In this exercise, we look for the biaxial strain in the (100) plane at which PdPtSiGe (P2_1/m) has a strain normal to the plane of −0.508 %, to within 0.100 %. The calculations use TPSS in VASP 6.6.1. The settings you can choose from are -1, -0.5, +0.5 and +1 %, and nothing in between can be run.

We start at −1 % and get 1.113 %.
The current value is too high. We know that a crystal that is stretched in a plane usually gets thinner across it. That points to −0.5 % as the next setting, and it gives 0.539 %.
Fitting a straight line through the last two runs gives about +0.41 % for the target. The next run is therefore at +0.5 %, the nearest available setting, and gives −0.500 %.
The result is within the tolerance, and the search is finished after three runs.

Here are all of these runs together, in the order we carried them out.

```
strain (%),normal strain (%)
-1,1.113
-0.5,0.539
0.5,-0.500
```